We look for a minimum optical phonon frequency of 78 cm⁻¹, within 2 cm⁻¹, among 14 crystals of space group Cm that contain phosphorus. Each candidate is calculated separately. The method is r2SCAN, the unnamed program.

Earlier calculations give the mean nearest-neighbour distance of each candidate. The table below lists them.

```
candidate    mean nearest-neighbour distance (Å)
AlGa3As2P2                                 2.389
Ga6SbAsP4                                  2.388
Al4SbP3                                    2.402
B4SbAsP2                                   2.006
AlGaInP3                                   2.392
In6SbAsP4                                  2.585
Al6SbAs3P2                                 2.429
Al6SbAsP4                                  2.401
Ga3BP3N                                    1.993
AlGaIn2AsP3                                2.440
Al2In3SbP4                                 2.467
Ga4SbAsP2                                  2.408
In4SbP3                                    2.585
Ga4SbP3                                    2.387
```

Earlier results hold a useful hint for crystals of space group Cm that contain phosphorus. Those with a larger mean nearest-neighbour distance tend to have a lower minimum optical phonon frequency. So the mean nearest-neighbour distance guides the search. Our first choice is Al6SbAsP4. The calculated minimum optical phonon frequency is 86 cm⁻¹. The result is too high. A crystal with a larger mean nearest-neighbour distance should help. We choose Al2In3SbP4, at 2.467 Å, and get 59 cm⁻¹. The straight line through the last two results reaches the target at a mean nearest-neighbour distance of about 2.421 Å, and Al6SbAs3P2 (2.429 Å) is closest among those left. It gives 80 cm⁻¹. This crystal meets the target of 78 cm⁻¹. The search ends after three runs.